Using GPAW 26.7.0 with HSE06@PBE, we calculate the band gap of 12 crystals of three elements one at a time, until one reaches 2.3 eV within 0.2 eV. Prior to these calculations, each structure was relaxed using PBE.

The table below lists the mean atomic mass of each candidate, which is already known.

| candidate | mean atomic mass (u) |
|---|---|
| HfSiO4 (P2_1/c) | 45.1 |
| CdZnS2 (R3m) | 60.5 |
| Zn2CdO3 (Imm2) | 48.5 |
| LuAl3O6 (Cm) | 35.2 |
| YAlO3 (C2/m) | 32.8 |
| Al4As3P (P-43m) | 45.5 |
| MgTa2O6 (P4_2/mnm) | 53.6 |
| KZnF3 (cubic perovskite) | 32.3 |
| K2AgBi (Cmcm) | 98.8 |
| HfSnC2 (P3m1) | 80.3 |
| MgZnO2 (Pmmn) | 30.4 |
| Ga3AlAs4 (Amm2) | 67.0 |

Guiding the search is a trend seen earlier in crystals of three elements, whose members with a higher mean atomic mass mostly show a smaller band gap.

A first run on Ga3AlAs4 yields 1.1 eV. Below target, so we choose a lower mean atomic mass. MgTa2O6 (53.6 u) gives 4.7 eV. A straight line through the last two results puts the target at a mean atomic mass of about 62.5 u. Of the candidates left, CdZnS2 comes nearest with 60.5 u, and it gives 2.2 eV. The search is therefore over: this crystal meets 2.3 eV.